The task is to find, among 12 crystals that contain lithium, one whose maximum zone-centre phonon frequency without LO shift is 260.8 cm⁻¹ to within 30.0 cm⁻¹. Each candidate is calculated in turn with MACE-MPA-0+D3(BJ) in MACE.

Earlier calculations provide the mean nearest-neighbour distance for all candidates, listed here.

| candidate | structure | mean nearest-neighbour distance (Å) |
|---|---|---|
| Li2NbBiO6 | R-3 | 1.99 |
| LiCl | wurtzite | 2.36 |
| LiCu7O4 | P2/m | 1.83 |
| Li7Cu2N3 | R-3m | 1.96 |
| Li2NiH4 | I4/mmm | 1.68 |
| Li3NO4 | Pnma | 1.59 |
| LiCoO2 | R-3m | 1.99 |
| NaLiIn2Se4 | I-4 | 2.59 |
| Li7Au2N3 | R-3m | 2.02 |
| Li2ICl | P4mm | 2.50 |
| LiBiO2 | P4mm | 2.06 |
| KLiSe2 | P6_3/mmc | 2.80 |

Among crystals that contain lithium, a larger mean nearest-neighbour distance has mostly gone with a lower maximum zone-centre phonon frequency without LO shift in earlier results. This tells us where to look first. Our first calculation is for LiCl, with a result of 374.6 cm⁻¹. The result is above the target, so the next candidate should have a larger mean nearest-neighbour distance. We take Li2ICl, whose mean nearest-neighbour distance is 2.50 Å, and get 368.2 cm⁻¹. Too high. We therefore choose NaLiIn2Se4, with a larger mean nearest-neighbour distance of 2.59 Å, and obtain 335.7 cm⁻¹. A linear estimate from the last two results points to a mean nearest-neighbour distance near 2.80 Å. The closest remaining candidate is KLiSe2 (2.80 Å), which gives 225.8 cm⁻¹. After four runs, the search ends without a match. The results so far, together with the rule that guided the search, place the wanted crystal at a mean nearest-neighbour distance between 2.59 Å and 2.80 Å, but none of the untried candidates falls in that range. The closest result was that of KLiSe2, at 225.8 cm⁻¹.